We seek a crystal with a substitution energy of 2.21 eV, within 0.07 eV, among 14 lead-doped crystals. Each candidate is calculated in turn with PBEsol, using the unnamed code.

The table below lists the distance to the site's neighbours for each candidate. These values come from earlier calculations.

| candidate | crystal structure | defect | mean distance to neighbours (Å) |
|---|---|---|---|
| Al4Ga2Sb5As | P3m1 | Pb-doped, cell of 48 atoms | 2.90 |
| AlRu | CsCl type | Pb-doped, cell of 32 atoms | 2.78 |
| AlAgTe2 | I-42d | Pb-doped, cell of 32 atoms | 3.07 |
| Ca2SnO4 | Pbam | Pb-doped, cell of 28 atoms | 2.20 |
| Mn3Sn | P6_3/mmc | Pb-doped, cell of 24 atoms | 2.74 |
| Ni3Cu3Sb2 | P-4m2 | Pb-doped, cell of 32 atoms | 2.69 |
| ZnS | P6_3mc | Pb-doped, cell of 32 atoms | 2.71 |
| Ga2Ag2TeSe3 | Fmm2 | Pb-doped, cell of 32 atoms | 2.95 |
| AlIn3P4 | P-42m | Pb-doped, −2.4% biaxial strain in the (001) plane, cell of 32 atoms | 2.67 |
| Hf3Ti3C2N4 | Cm | Pb-doped, cell of 36 atoms | 2.41 |
| AlGaIn2As2P2 | Cm | Pb-doped, cell of 32 atoms | 2.69 |
| Ba5Ga5Sn | P-6m2 | Pb-doped, cell of 44 atoms | 3.49 |
| Ba3LaAs2 | Immm | Pb-doped, cell of 30 atoms | 3.50 |
| Sr4SnO6 | R-3c | Pb-doped, cell of 44 atoms | 2.20 |

Among lead-doped crystals, a larger distance to the site's neighbours mostly goes with a smaller value of the substitution energy, according to earlier results. The search uses this relation.

The first candidate is Pb-doped Ga2Ag2TeSe3. Its substitution energy comes out as 0.98 eV. The result is below the target. Moving to a smaller distance to the site's neighbours leads to Pb-doped AlIn3P4, whose distance to the site's neighbours is 2.67 Å. The calculation gives 2.40 eV. Drawing a straight line through the two latest results gives a distance to the site's neighbours of roughly 2.71 Å. Among those left, Pb-doped ZnS lies nearest, at 2.71 Å. It yields 2.14 eV. This crystal is therefore the one sought, and the search ends.